Search for a target volume per atom among crystals of space group R3m

Among 11 crystals of space group R3m, the one with a volume per atom of 34.0 Å³, within 0.5 Å³, is sought. Candidates are calculated one after another with PBE+rVV10L, using VASP 6.6.1.

For each candidate, the mean atomic mass is known in advance. The values are:

\begin{tabular}{lr}
\hline
candidate & mean atomic mass (u) \\
\hline
SrTiO3 & 36.7 \\
SiPbP2 & 74.3 \\
Zn2AsBr & 71.4 \\
Zn2BiBr & 104.9 \\
BiSbTe3 & 142.7 \\
GaAlAs2 & 61.6 \\
MoSeS & 69.0 \\
MoTeS & 85.2 \\
GaAlP2 & 39.7 \\
WS2 & 82.7 \\
InBSbP & 69.6 \\
\hline
\end{tabular}

Among crystals of space group R3m, earlier calculations indicate that those with a higher mean atomic mass generally also have a larger volume per atom, and the selection was made on this basis.

The search begins with SrTiO3, which gives 12.2 Å³. The result lies below the target, so BiSbTe3, whose mean atomic mass is higher at 142.7 u, is calculated next. It yields 33.7 Å³. This crystal is therefore the one sought.